Our task is to find, among 8 crystals that contain silver, a crystal with a maximum zone-centre phonon frequency without LO shift of 166.56 cm⁻¹, within 20.00 cm⁻¹. Each candidate is calculated in turn with PET-MAD-S 1.6, using UPET 0.3.1. We already know the mean atomic mass of all the candidates, and it is given in the following table.

| candidate | mean atomic mass (u) |
|---|---|
| V2AgHO6 (R3) | 30.68 |
| Ag3Au2 (R-3m) | 143.51 |
| Na2ScAgF6 (Fm-3m) | 31.28 |
| YZnAgP2 (P3m1) | 64.82 |
| TiTaAl3Ag (Amm2) | 69.61 |
| La2MgTlAg4 (P4/mmm) | 117.25 |
| CdCuAg (Imma) | 94.61 |
| LiAg5Pb2 (Pm) | 120.09 |

Earlier results for crystals that contain silver show that those with a higher mean atomic mass mostly have a lower maximum zone-centre phonon frequency without LO shift, and this guides our choice among the candidates. For the first candidate, YZnAgP2, the maximum zone-centre phonon frequency without LO shift comes to 306.17 cm⁻¹. Since the result is too high, TiTaAl3Ag comes next. Its mean atomic mass of 69.61 u is higher. The calculation gives 335.35 cm⁻¹. The rule of thumb fails for TiTaAl3Ag, whose result lies further from the target, and this reminds us that the mean atomic mass is not the only influence. We carry on with the search. As the last result is too high, we pick CdCuAg, whose mean atomic mass of 94.61 u is higher, and find 271.55 cm⁻¹. If we draw a straight line through the last two results, the target falls at a mean atomic mass of roughly 135.75 u. The closest remaining candidate is Ag3Au2, at 143.51 u, which yields 152.75 cm⁻¹. Since this is within the tolerance of the target, this crystal is the one we were looking for.